Aim of this experiment: find the pressure that brings the lattice parameter a of Lu2MgO4 (I4/mmm) to 3.6587 Å (tolerance 0.0030 Å). Method: MACE-MPA-0+D3(BJ), as implemented in MACE. Each run must use one of the settings 0, 1.5, 3, 4.5 and 6 GPa. Other settings are not available.

Run 1 is made at 0 GPa. Result: 3.7119 Å. Known from physics: pressure usually shortens the lattice parameters. With the current value too high, the search moves to 3 GPa and obtains 3.6837 Å. The last two runs, joined by a straight line, point to roughly 5.7 GPa. At 6 GPa, the nearest setting available, the result is 3.6593 Å. With this, the target of 3.6587 Å is met within the tolerance, and the search stops.